**Which of the crystals that contain carbon has the wanted mean nearest-neighbour distance?**

Among 13 crystals that contain carbon, we look for one with a mean nearest-neighbour distance of 1.5454 Å, within 0.0400 Å. The mean nearest-neighbour distance is calculated with PBE using VASP 6.6.1, for one candidate after another. The following table lists the candidates together with their mean atomic mass, which is already known.

\begin{tabular}{lr}
\hline
candidate & mean atomic mass (u) \\
\hline
Zr5CN4 (R-3m) & 52.4 \\
Ti4Al2CO (P-3m1) & 34.2 \\
NbWSiC (P4/mmm) & 79.2 \\
HfSnPbC (P3m1) & 129.1 \\
HfVC (P3m1) & 80.5 \\
Si2CO6 (C2) & 18.2 \\
Si3C (P3m1) & 24.1 \\
Ti4GaBiC2 (P-6m2) & 61.8 \\
Na2LiC3N3O3 (Cm) & 14.9 \\
Ti2WMoC2N2 (Pm) & 53.4 \\
Hf3TiC4 (Cmmm) & 78.9 \\
Ge3Sn4C (Pm) & 88.1 \\
HfTi5CN5 (Cm) & 41.7 \\
\hline
\end{tabular}

The choice is guided by earlier results for crystals that contain carbon. In these, a higher mean atomic mass mostly comes with a larger mean nearest-neighbour distance.

1. Our first choice is Hf3TiC4, and its mean nearest-neighbour distance turns out to be 2.2722 Å.
2. Too high. Na2LiC3N3O3, with a lower mean atomic mass of 14.9 u, comes next. It yields 1.4903 Å.
3. A straight line through the last two results puts the target at a mean atomic mass of about 19.4 u. Of the remaining candidates, Si2CO6 comes nearest, with 18.2 u, and gives 1.4946 Å.
4. That is too low, so the next candidate should have a higher mean atomic mass: Si3C, at 24.1 u. It gives 2.0327 Å.

After four runs, it is worth taking stock. The rule behind the search, together with the values computed so far, places the wanted mean atomic mass between 18.2 u and 24.1 u. None of the candidates left to try has a value in that interval, so the search stops at this point. Of the crystals computed, Si2CO6 came closest, at 1.4946 Å.